## Finding a crystal with a given band gap among crystals of space group Cc

The question was which of 12 crystals of space group Cc reaches a band gap of 2.20 eV within 0.09 eV, and we answered it by calculating one candidate at a time with PBE in GPAW 26.7.0.

For each candidate the formation energy is already known from earlier calculations:

| candidate | formation energy (eV/atom) |
|---|---|
| In2SbAs | −0.159 |
| AlGa2Sb3 | −0.173 |
| GaInTe3 | −0.308 |
| ZrSi2N4 | −1.019 |
| ZnPdIr2B2 | −0.287 |
| CsGaTeS | −0.901 |
| Cd3TeSeS | −0.568 |
| PdPtSi2 | −0.592 |
| CoNi2Ru | 0.103 |
| Mg2ScVO6 | −2.673 |
| BiSbS3 | −0.240 |
| AlGa2As3 | −0.391 |

The choice is guided by earlier results for crystals of space group Cc, in which a higher formation energy mostly came with a smaller band gap.

The first candidate is PdPtSi2, whose band gap comes out as 0.00 eV.

This is too low, so we turned to a crystal with a lower formation energy: Mg2ScVO6, whose formation energy is −2.673 eV/atom, gives 2.21 eV.

This lies within the tolerance around the target of 2.20 eV, so this crystal is the one sought, found after two runs.